The question is which of 11 sheets that contain tin reaches a minimum direct gap of 1.7 eV, to within 0.1 eV. Each candidate is calculated separately with PBE+D3, using CP2K. Earlier calculations give the mean nearest-neighbour distance of each candidate, as listed below.

```
candidate          form  mean nearest-neighbour distance (Å)
ZnSnBr6        2 layers                                2.647
SnO            2 layers                                2.270
SnSe2          2 layers                                2.756
ZnSn2O3    single layer                                2.122
ZnSn3O4    single layer                                2.129
BaSnF4         2 layers                                2.370
ZnSnO2     single layer                                2.087
Sn2Se3S    single layer                                2.695
SnSeS          4 layers                                2.667
SnS2           3 layers                                2.611
CdSnO2     single layer                                2.236
```

Earlier results for sheets that contain tin show that those with a larger mean nearest-neighbour distance mostly have a smaller minimum direct gap. This rule guides the choice of the next candidate.

Candidate 1 is SnSeS, with a calculated minimum direct gap of 1.0 eV.

The result is below the target. The next choice is a crystal with a smaller mean nearest-neighbour distance: BaSnF4, at 2.370 Å. It gives 3.5 eV.

Linear estimate: a mean nearest-neighbour distance of about 2.584 Å. Nearest candidate left: SnS2, with 2.611 Å. Result: 1.7 eV.

The value is within the tolerance. This crystal is therefore the one sought, and the search ends after three runs.